At which share of O replaced by S would the distance to the site's neighbours of SrSnO3 (Imma) come to 2.175 Å, within 0.060 Å? We answered this with PBEsol runs in the unnamed code. Runs were possible only at 0, 2.78, 4.17 and 16.67 %.

At 4.17 %, the first result was 2.372 Å. As the value was too high and the direction unclear, we made a second run at 0 %. The result was 2.064 Å. Following a straight line through the previous two runs to about 1.5 %, we ran at the nearest setting, 2.78 %, and obtained 2.363 Å. The target of 2.175 Å fell between the results of two adjacent settings, 0 % and 2.78 %. Neither was within the tolerance, so the search found no setting. The closest result, 2.064 Å, came from 0 %. A linear estimate placed the target near 1.0 %.